Which of the 11 crystals of space group R-3m has a minimum direct gap of 1.977 eV, to within 0.090 eV? The minimum direct gap is calculated for one candidate at a time with rev-vdW-DF2 in Quantum ESPRESSO 7.5.

The mean atomic mass of each candidate is already known and is listed below.

| candidate | mean atomic mass (u) |
|---|---|
| PbBi2Te4 | 162 |
| GeSnSb4Te8 | 121 |
| AlS | 30 |
| ZrO2 | 41 |
| ZrS2 | 52 |
| ZnSnO2 | 54 |
| ZrSe2 | 83 |
| GeI2 | 109 |
| SnPbBr4 | 108 |
| Bi2Te3 | 160 |
| AlSiS | 29 |

The choice of candidate is guided by earlier results for crystals of space group R-3m: in these, the mean atomic mass and minimum direct gap mostly move in opposite directions, so a higher mean atomic mass points to a smaller minimum direct gap. We begin with SnPbBr4, which gives 2.148 eV. The result lies above the target. We therefore move to a higher mean atomic mass and try GeSnSb4Te8 (121 u), which gives 0.168 eV. The last two results, joined by a straight line, indicate a mean atomic mass of around 109 u. The closest candidate still available is GeI2 (109 u). Its result is 1.968 eV. The value is close enough to 1.977 eV, so this is the crystal required.